Goal: a band gap of 1.57 eV ± 0.02 eV for AuI (P4_2/ncm), by varying the biaxial strain in the (001) plane. Calculations: LDA, FLEUR. Each structure was first relaxed with PBE+D3(BJ). The available settings are 0, +1.5, +3 and +4.5 %, and no others.

The run at 0 % comes out at 1.19 eV. With the extreme setting the value is too low, which leaves settings on one side only. +3 % comes next and gives 1.45 eV. Drawing a straight line through the last two results gives roughly +4.4 %. The closest setting, +4.5 %, yields 1.58 eV. The target of 1.57 eV is met within the tolerance, and the search stops here.

The table lists every run above in order of execution.

\begin{tabular}{lr}
\hline
strain (\%) & band gap (eV) \\
\hline
0 & 1.19 \\
3 & 1.45 \\
4.5 & 1.58 \\
\hline
\end{tabular}